Calculations with rev-vdW-DF2 in CP2K were used to find the biaxial strain in the (100) plane that brings the effective hole mass of Na3BN2 (P2_1/c) to 3.002 mₑ within 0.040 mₑ. Prior to these calculations, the crystal structures were relaxed with r2SCAN. Within this data set, the setting takes the values -1.6, -0.8, 0, +0.8 and +1.6 % only.

The first run, at +0.8 %, gives 3.379 mₑ. Too high. With only one run, the direction is unknown, so -0.8 % was tried next. The result is 2.992 mₑ. With 2.992 mₑ at -0.8 %, the target of 3.002 mₑ is reached. The search took two runs. The setting that would give exactly 3.002 mₑ, interpolated between the runs, is about -0.759 %.